Using PBE in FLEUR, candidates from 10 crystals that contain arsenic are calculated one after another to find a band gap of 1.28 eV, within 0.04 eV. Structures used here come from an earlier relaxation with PBEsol. The table below lists the mean atomic mass, already known, for each candidate.

| candidate | mean atomic mass (u) |
|---|---|
| Al3InSbAs3 (Cm) | 67.8 |
| Al4As3P (Pmm2) | 45.5 |
| Ga2AsP (P-4m2) | 61.3 |
| Ga3As2P (P3m1) | 65.0 |
| NbAs (rock salt) | 83.9 |
| Ca3BiAs (Pm-3m) | 80.8 |
| CaRu2AsP (I4mm) | 69.6 |
| Ga2InAsP2 (P3m1) | 65.2 |
| ZrAs (P6_3/mmc) | 83.1 |
| Ta2AsP (P-6m2) | 116.9 |

The choice draws on earlier results for crystals that contain arsenic: those with a higher mean atomic mass mostly show a smaller band gap.

First in line is ZrAs, whose band gap is 0.00 eV. This is too low, so a crystal with a lower mean atomic mass is next: Al4As3P, with 45.5 u. It gives 1.31 eV. This crystal is the one the search was looking for, found after two runs.